The task is to find the volume per atom at which CaO (rock salt) has a pressure of 6.8 GPa, within 0.2 GPa. I use RPBE in VASP for the calculations. You can choose among 13.779, 13.833, 13.886 and 14.502 Å³, since these are the settings at which runs can be done.

Starting at 13.833 Å³, I obtain 6.3 GPa. The value so far is too low. Since a smaller volume means a higher pressure, I know which side to search on, and I try 13.779 Å³ next. It gives 6.9 GPa. The result lies within the tolerance, so I am done after two runs. An interpolation between the runs gives about 13.7880 Å³ for exactly 6.8 GPa.